How the share of Y replaced by Lu can bring NaYS2 (R-3m) to a wanted density

The aim of this part is to find the share of Y replaced by Lu at which the density of NaYS2 (R-3m) reaches 5.0 g/cm³, to within 0.1 g/cm³, using LDA calculations in GPAW 26.7.0. Only the settings 0, 33.3, 66.7 and 100 % were available for the runs.

A first run was made at 0 % and gave 3.4 g/cm³. A value below the target was obtained in the first run, which used a setting at one end of the range. The search is therefore continued on the one remaining side, with 33.3 %. The result is 4.1 g/cm³. From a linear estimate based on the last two runs, the target should be reached at about 76 %. Running at the nearest available setting, 66.7 %, gives 4.7 g/cm³. Since the last change moved the value the right way but not far enough, I went further to 100 %, where the result is 5.4 g/cm³. Neither 66.7 % nor 100 % meets the tolerance, although the target of 5.0 g/cm³ lies between their results and the two settings are neighbours. The closest result is 4.7 g/cm³, from 66.7 %. Drawing a straight line between both results gives about 81 % for the target.